The aim here is to find which of 15 films that contain gallium has an ionisation energy of 5.431 eV within 0.030 eV, calculating the ionisation energy with PBE in VASP for one candidate at a time.

The following table gathers the band gap of the candidates, taken from earlier calculations.

| candidate | crystal structure | film | band gap (eV) |
|---|---|---|---|
| GaInSbP(11-20) | P3m1 | 6.4 Å | 0.34 |
| Al2Ga2AsP3(11-20) | R3m | 3.9 Å | 1.99 |
| AlGa2AsP2(11-20) | P3m1 | 5.9 Å | 0.49 |
| Ga5Sb4As(100) | I-4m2 | 8.7 Å | 0.40 |
| GaInAs2(11-20) | P3m1 | 6.3 Å | 0.88 |
| GaIn2SbP2(11-20) | P3m1 | 6.4 Å | 0.54 |
| AlGaSbAs(11-20) | P3m1 | 8.5 Å | 1.13 |
| GaAs(110) | zinc blende | 22.4 Å | 0.54 |
| Al2Ga2C3(11-20) | R-3m | 5.0 Å | 0.30 |
| AlGaCu2O4(010) | C2/m | 5.9 Å | 0.97 |
| Li5Ga5Te8S2(11-20) | – | 11 Å, S at the surface | 0.77 |
| Al3Ga2InSb6(100) | C2 | 13.3 Å | 0.72 |
| Ga2AsP(110) | Pmc2_1 | 3.4 Å | 1.99 |
| Al2Ga2SbAs3(11-20) | R3m | 4.2 Å | 1.64 |
| GaIn4Sb3As2(11-20) | R3m | 6.8 Å | 0.41 |

The choice of candidates was guided by a trend seen earlier for films that contain gallium: where the band gap is larger, the ionisation energy is mostly higher as well. The first candidate is Al3Ga2InSb6(100), whose ionisation energy comes out as 4.686 eV. To raise the value, the search moves to a larger band gap and takes Ga2AsP(110) (1.99 eV), which gives 5.434 eV. This is the crystal that was sought, and the search ends here.